**Tuning the density of Rb2K3Cl5 (C2/m) by biaxial strain in the (001) plane**

This protocol describes a search for the biaxial strain in the (001) plane at which the density of Rb2K3Cl5 (C2/m) equals 2.743 g/cm³ within 0.005 g/cm³. All runs use SevenNet-0+D3(BJ) in SevenNet. In this protocol, the allowed settings are fixed to -2, -1, 0, +1 and +2 %. Intermediate settings cannot be run.

We start at -2 % and obtain 2.775 g/cm³. Known from physics: stretching a crystal usually lowers its density. With the current value too high, the search moves to -1 % and obtains 2.763 g/cm³. The last two runs, joined by a straight line, point to roughly +0.7 %. At +1 %, the nearest setting available, the result is 2.713 g/cm³. Drawing a straight line through the last two results, we expect the target near -0.2 %. The closest setting we can use is 0 %. It gives 2.741 g/cm³. With this, the target of 2.743 g/cm³ is met within the tolerance, and the search stops.